Setting the density of ZnCd2Te2Se (P3m1) through the biaxial strain in the (10-10) plane

This section finds the biaxial strain in the (10-10) plane that gives ZnCd2Te2Se (P3m1) a density of 5.827 g/cm³. The tolerance is 0.010 g/cm³. Stillinger-Weber calculations in LAMMPS are used. The available settings are -1.6, -0.8, 0, +0.8 and +1.6 %. No other settings can be run.

At 0 %, the first run gives 5.803 g/cm³.

So far the value is too low. We know that stretching a crystal usually lowers its density. The search therefore moves to -0.8 % and obtains 5.858 g/cm³.

No available setting meets the target. The results for the neighbouring settings -0.8 % and 0 % bracket 5.827 g/cm³, but both lie outside the tolerance. 0 % comes closest, at 5.803 g/cm³. Between the two, a straight line gives about -0.35 %.